The question is this. At what pressure does the lattice parameter a of Na2La2SbCl5 (I4/mmm) reach 6.05 Å, within 0.01 Å? We answer it with rev-vdW-DF2 calculations in Quantum ESPRESSO 7.5. Runs are only possible at 0, 0.5, 1 and 2 GPa.

A first calculation at 0 GPa gives 6.14 Å. So far the value is too high. Since pressure usually shortens the lattice parameters, the search moves to 0.5 GPa. The result is 6.10 Å. A straight line through the last two runs reaches the target at about 1.12 GPa. The nearest setting available is 1 GPa. It gives 6.05 Å. The target is met, so the search finishes.

All of these runs are collected in the following table. They appear in the order they were carried out.

| pressure (GPa) | a (Å) |
|---|---|
| 0 | 6.14 |
| 0.5 | 6.10 |
| 1 | 6.05 |